Search among 13 crystals that contain zirconium for a volume per atom of 19.847 Å³, within 0.300 Å³. Each volume per atom is calculated separately, with LDA in ABINIT. The mean atomic mass of each candidate is already known:

```
candidate       structure  mean atomic mass (u)
ZrCoBi       half-Heusler                   120
SrZr2PbO6           Fm-3m                    57
SrCaZr2O6            Imm2                    41
ZrTiSn2O6            P4mm                    47
ZrAlNi2           Heusler                    59
ZrS2             P4_2/nmc                    52
ZrTiPb2S2O4          I4mm                    68
ZrAl2B6              R-3m                    23
Zr2TaC2N            P-3m1                    67
ZrSnO4               Cmmm                    46
ZrRuTe       half-Heusler                   107
ZrTiCd2S2O4          I4mm                    49
ZrCoAs       half-Heusler                    75
```

For crystals that contain zirconium, a higher mean atomic mass mostly goes with a larger volume per atom. We use this to pick the next candidate.

ZrCoAs is calculated first. It gives 15.611 Å³.

Since the result is too low, the next candidate has a higher mean atomic mass. This is ZrRuTe, with 107 u. Its result: 19.975 Å³.

This crystal matches the target 19.847 Å³. The search stops after two runs.